# Band gap of SiGe (wurtzite) as a function of thickness of a hydrogen-capped film with (11-20) faces

The aim is to find the thickness of a hydrogen-capped film with (11-20) faces at which SiGe (wurtzite) has a band gap of 1.740 eV to within 0.050 eV. Each run is a PBE calculation in the unnamed plane-wave code. Runs are restricted to 5.9, 7.9, 9.9 and 11.9 Å, with no intermediate settings possible.

At 5.9 Å, the first calculation yields 2.187 eV. Too high a value from the first run, made at the outermost setting, leaves one side to search. Running 9.9 Å next yields 1.368 eV.

The target sits between the results for 5.9 Å and 9.9 Å. The intermediate setting 7.9 Å gives 1.708 eV. The tolerance is met, and the search concludes.